# Search over pressure for a target lattice parameter b of Ba2LaRuO6 (P-1)

It is to be determined at which pressure the lattice parameter b of Ba2LaRuO6 (P-1) is 5.805 Å, with a tolerance of 0.010 Å. HSE06 calculations in VASP are used for this. Only the settings 0, 4, 8 and 16 GPa are available for the runs.

A first run was made at 0 GPa, giving 6.004 Å. It is known that pressure usually shortens the lattice parameters. As the current value is too high, 4 GPa is chosen for the next run, and a value of 5.946 Å is obtained. The linear estimate based on the last two runs is about 13.7 GPa. Since 16 GPa is the nearest available setting, it was chosen, giving 5.800 Å. The value is accepted, since it falls within the tolerance of the target. The search ends after three runs.